On the pressure required for a prescribed width of the top valence band of CsBr (zinc blende)

We determine the pressure at which the width of the top valence band of CsBr (zinc blende) reaches 1.3 eV to within 0.2 eV, using r2SCAN calculations performed with the unnamed code. Runs could be performed exclusively at -1, 0, 1.8, 4.2, 9, 18, 30, 45 and 60 GPa, and no intermediate settings were considered.

The first run, at 0 GPa, gives 0.2 eV.

The result falls short of the target. As the direction of the dependence is not yet known, a further run at 4.2 GPa is performed, yielding 0.5 eV.

A linear estimate from the last two runs gives about 15.4 GPa. The nearest setting that can be used is 18 GPa, yielding 1.4 eV.

With this result inside the tolerance, the search is complete after three runs in total.